The aim was a Fermi velocity of 1.61 ×10⁵ m/s for Ni3Ge (Cu3Au type), with a tolerance of 0.01 ×10⁵ m/s, reached by varying the biaxial strain in the (111) plane. All runs were done in VASP 6.6.1 at the r2SCAN level. Runs were available for -4.5, -3, -1.5 and 0 %, and only for these.

Starting at 0 %, the calculation returned 1.50 ×10⁵ m/s.

The first run used a setting at one end of the range and gave a value that was too low. The search therefore moved to the only side left and tried -3 %, which gave 1.61 ×10⁵ m/s. The result lay within the tolerance of the target, so no further runs were made.